Using GPAW with PBEsol, we go through 16 phosphorus-doped crystals, one at a time, to find a maximum gap near the Fermi level of 3.3 eV within 0.1 eV. Earlier calculations give the change in volume per atom of each candidate, listed below.

| candidate | crystal structure | defect | change in volume (%) |
|---|---|---|---|
| TiSi4C5 | Cm | P-doped, cell of 30 atoms | −0.7 |
| Zn2CdTeS2 | P3m1 | P-doped, cell of 36 atoms | −0.8 |
| MgSiAs2 | I-42d | P-doped, cell of 32 atoms | −0.7 |
| Al4SbAs3 | P-43m | P-doped, cell of 32 atoms | −2.3 |
| TaCu3S4 | P-43m | P-doped, cell of 32 atoms | 0.3 |
| NaCNO | R3m | P-doped, cell of 32 atoms | 6.1 |
| BAs | zinc blende | P-doped, cell of 54 atoms | −0.6 |
| Mn2SeS | R-3m | P-doped, cell of 28 atoms | −2.7 |
| Al2BAs3 | P3m1 | P-doped, cell of 24 atoms | −1.1 |
| Si3Ge | Cm | P-doped, cell of 24 atoms | −1.5 |
| Si7Ge | Cm | P-doped, cell of 32 atoms | −0.9 |
| Sr3Ge2As4 | P2_1/c | P-doped, cell of 36 atoms | −0.5 |
| TiSiC2 | P3m1 | P-doped, cell of 48 atoms | 2.1 |
| GeC | P3m1 | P-doped, cell of 30 atoms | 3.8 |
| CsLaS2 | R-3m | P-doped, cell of 28 atoms | 0.6 |
| Al2CS | R3m | P-doped, cell of 28 atoms | 3.1 |

In earlier results for phosphorus-doped crystals, change in volume per atom and maximum gap near the Fermi level mostly rise together: a larger change in volume per atom tends to mean a larger maximum gap near the Fermi level.

The search begins with P-doped Si3Ge, which gives 0.4 eV.

Since the result is below the target, we pick a crystal with a larger change in volume per atom, namely P-doped NaCNO (6.1 %). It gives 3.3 eV.

This is close enough, so the search ends with this crystal after two runs.